### Searching sheets that contain selenium for a given minimum direct gap

This entry searches 13 sheets that contain selenium for a minimum direct gap of 1.0 eV within 0.1 eV, calculating one candidate at a time by PBE+D4 in CP2K 2026.2. The following table collects the mean nearest-neighbour distances of the candidates, taken from earlier calculations.

\begin{tabular}{lrr}
\hline
candidate & form & mean nearest-neighbour distance (Å) \\
\hline
Bi2Sb2Te2SeS3 & single layer & 2.8115 \\
As2Te2Se & single layer & 2.6516 \\
In2SeS & single layer & 2.6038 \\
InSe & parallel, Se over a hollow & 2.6687 \\
Sb2Te2Se & 3 layers & 2.9731 \\
Bi2Sb2Te3Se3 & single layer & 2.9235 \\
Bi4Te2Se3S & 2 layers & 2.9378 \\
Al4TeSe2S & single layer & 2.4354 \\
Ga4TeSe2S & single layer & 2.4525 \\
Bi2TeSe2 & 2 layers & 2.9442 \\
Ga2TeSe & single layer & 2.5100 \\
GaSe & 2 layers & 2.4632 \\
GaInSeS & single layer & 2.5158 \\
\hline
\end{tabular}

For sheets that contain selenium, earlier results show that a smaller minimum direct gap mostly comes with a larger mean nearest-neighbour distance. This guides my choice among the candidates. Beginning with GaSe, I get 1.5 eV. Since the result lies above the target, I choose a candidate with a larger mean nearest-neighbour distance. It is InSe (2.6687 Å), and the result is 1.1 eV. So this is the crystal the search was meant to find.